For SiO2 (P6_222), the aim is to find the biaxial strain in the (10-10) plane at which the density becomes 2.410 g/cm³, within 0.007 g/cm³. This was done with PBE, using VASP. Keep in mind that we can run it at -3, -1.5, 0, +1.5 and +3 %, and at no other setting.

The first run was at 0 %, with a result of 2.371 g/cm³. Up to now the value is too low. It is known that stretching a crystal usually lowers its density. Following that, the search moves on to -3 %, where the result is 2.446 g/cm³. Going by a straight line through the last two points, the target should be reached near -1.6 %. The nearest available setting, -1.5 %, gave 2.408 g/cm³. This result is close enough to 2.410 g/cm³, so no further runs are needed. The search took three runs in total.

For reference, this is the full list of runs, in the same order as they were carried out.

| strain (%) | density (g/cm³) |
|---|---|
| 0 | 2.371 |
| -3 | 2.446 |
| -1.5 | 2.408 |